# Setting the electron affinity of WMoS4 (single layer) by varying the biaxial strain in its plane

Sought: the biaxial strain in its plane that brings the electron affinity of WMoS4 (single layer) to 4.0 eV, within 0.1 eV. Each run uses HSE06 in VASP. The calculations start from structures already relaxed with PBEsol. The available settings are 0, +1, +2 and +4 %. No other setting can be run.

The search begins at 0 %, with a result of 3.8 eV. The opening run, at the extreme setting, gave a value below the target. That leaves settings on a single side, and +1 % came next, with a result of 4.0 eV. Since the result is within the tolerance, the search ends.